At which biaxial strain in the (010) plane does the density of ZrTiO4 (P2/c) come to 4.363 g/cm³, within 0.005 g/cm³? Calculations with PBEsol, run in VASP, are used to answer this. The available settings are limited to -1, 0, +1 and +2 %.

At -1 %, the first result is 4.436 g/cm³. The value so far is too high. Since stretching a crystal usually lowers its density, +1 % was run next. It gave 4.365 g/cm³. This result lies within the tolerance, so no further runs are needed. Total: two runs.